We want to find the strain along [0001] under uniaxial stress at which CoPdO2 (R-3m) has a uniaxial stress of 4.7 GPa, give or take 1.0 GPa. The runs use r2SCAN in the unnamed plane-wave code. Only the following settings are available for runs: -2, -1, +1 and +2 %.

Running at +2 % first, we obtain 9.8 GPa. So far the value is too high, and more stretching needs more tensile stress. That points to +1 % as the next setting, and it gives 5.0 GPa. This meets the target within the tolerance. The search took two runs in total.